Suppose we need the minimum direct gap of In2S3 (R-3c) to be 0.40 eV, to within 0.01 eV. At which strain along [0001] under uniaxial stress does that happen? Calculations with LDA in SIESTA can tell us. The structures used here were relaxed beforehand with a different method, HSE06. For this question, the allowed settings are -0.75, 0, +0.75 and +1.5 %. A run at any other setting is not possible.

Our first try is at +0.75 %, and it gives 0.44 eV. This value is above the target, and one point alone does not show the direction to move. A second run at +1.5 % gives 0.40 eV. The run at +1.5 % gives 0.40 eV, close enough to 0.40 eV. We can stop here after two runs.